Find the strain along [010] under uniaxial stress for which the uniaxial stress of Zr2HfNb2N5 (Cm) is −9.959 GPa, to within 1.000 GPa. The uniaxial stress comes from PBEsol calculations in Quantum ESPRESSO. The available settings are -3, -1.5, +1.5 and +3 %. There are no runs at any other setting.

At −3 %, the result is −12.129 GPa.

Current value: too low. The physics says that more stretching needs more tensile stress, so the next setting is −1.5 %, and it yields −6.038 GPa.

Between −3 % and −1.5 % there is no further setting, and the target of −9.959 GPa lies between their results. Neither is close enough. The nearest is −3 % with −12.129 GPa, and a straight line through the two results crosses −9.959 GPa at about −2.5 %.